## Finding the biaxial strain in the (0001) plane that gives W2Mo2Se7S (P3m1) the wanted minimum direct gap

The aim is to locate the biaxial strain in the (0001) plane for which W2Mo2Se7S (P3m1) has a minimum direct gap of 1.199 eV, accurate to 0.009 eV, and GPAW calculations at the HSE06@PBE level serve this purpose. Before these calculations, all structures were relaxed using r2SCAN+rVV10. Calculations are available only at 0, +0.5, +1 and +1.5 %, so the answer has to be drawn from these settings.

A calculation at +0.5 % provides the starting value of 1.141 eV. The first value undershoots, and to learn which way to proceed a run at +1 % is added, which gives 1.082 eV. On a linear estimate the target lies at about +0.01 %, and at 0 %, the nearest setting available, one obtains 1.202 eV. With 1.202 eV at 0 %, the target of 1.199 eV is met after three runs.